Calculations with PET-OMat-S in UPET 0.3.1, one candidate at a time, are used to find which of 14 crystals that contain nickel has a Debye temperature of 239.3 K, allowing 10.0 K. Earlier calculations already provide the volume per atom of each candidate, listed in the table below.

```
candidate       structure  volume per atom (Å³)
MnFeNi2              P4mm                  11.1
Mg2Co3Ni3C2         P-4m2                  10.9
Al2In7Ni6              R3                  17.3
MnNi7                Cmmm                  11.0
CoNiB2               Amm2                   7.9
NiMoSi       half-Heusler                  14.5
Co2NiCu              Pmm2                  11.1
NiCu4                R-3m                  11.5
NiN           zinc blende                  10.1
Nb3Co6NiW3             Cm                  13.3
MnFe4Co2Ni3          P4mm                  11.1
NiPd3          Cu3Au type                  14.3
FeNi2Pt              Pmma                  12.4
NiCu2            fluorite                  13.6
```

The choice is guided by a trend seen in earlier results for crystals that contain nickel: those with a larger volume per atom mostly have a lower Debye temperature.

First in line is MnFeNi2, with a calculated Debye temperature of 445.5 K. The value lies above the target. A larger volume per atom is needed, and NiMoSi, with 14.5 Å³, gives 237.4 K. The result sits close enough to the target to settle the matter, and the search ends with this crystal after two runs.